I searched for the strain along [110] under uniaxial stress at which the calculated uniaxial stress of SrTi2PbO6 (P4mm) equals 8.2 GPa within 0.8 GPa. All runs used WC in SIESTA. Only a fixed set of settings could be run, namely -3, -1.5, +1.5 and +3 %.

A first run at -1.5 % resulted in -4.0 GPa. The last result was too low, and because more stretching needs more tensile stress, the following run used +3 %. It returned 7.6 GPa. The result meets the target of 8.2 GPa within the tolerance, which ended the search after two runs.